Calculations with HSE06, run in the unnamed plane-wave code, are used here to find the share of Ti replaced by Pb that brings the lattice parameter c of Ti2AlN (P6_3/mmc) to 15.40 Å within 0.09 Å. Here the choice is restricted: a run can be set up at 0, 2.78, 6.25 and 25 %, but nowhere else.

At 6.25 %, the starting point, the result is 13.95 Å. This lies below the target. A second run at 25 % is needed to find the direction, and it gives 15.36 Å. That is within the tolerance, so the search ends after two runs.